For BaSrHf2O6 (Imm2), the aim was to find the shear strain between [100] and [010] at which the band gap reaches 3.849 eV, to within 0.005 eV. The calculations were made with PBEsol in GPAW. Runs are possible only at the following settings: 0, +1.12, +2.25 and +3.38 %.

The calculation at +2.25 %, the first of the series, gave 3.798 eV. Since the value was too low and the direction was not yet known, I made a second run at 0 %, obtaining 3.852 eV. At 0 % the value of 3.852 eV meets the target of 3.849 eV, and the search was complete after two runs. Interpolating between the runs, exactly 3.849 eV would be reached at about +0.12 %.